## Which of the crystals that contain scandium reaches the wanted band gap

This section describes a search among 9 crystals that contain scandium for a band gap of 1.5 eV, within a tolerance of 0.1 eV. Each candidate was calculated in turn with PBEsol as implemented in VASP 6.6.1. Below, the candidates are listed together with their formation energy from earlier calculations.

```
candidate	formation energy (eV/atom)
KLi6Sc (R-3m)	0.20
Sc3BiO6 (R-3)	-3.00
Sc2In2As3N (I4/mmm)	-0.55
YScN2 (P4/mmm)	-1.90
Sc3AlN4 (P2/c)	-1.84
Sc4AlGaN6 (C2/m)	-1.58
Sc2ZnSn (P4/mmm)	-0.50
ScInN2 (Pmn2_1)	-0.87
Sc2AlGaSiO8 (Cm)	-2.88
```

The choice is guided by earlier results for crystals that contain scandium: those with a higher formation energy mostly have a smaller band gap. We started with KLi6Sc, which gives 0.0 eV. This is too low, so the next candidate should have a lower formation energy. We chose ScInN2, with a formation energy of -0.87 eV/atom, which gives 1.5 eV. The search is complete: this is the crystal being looked for.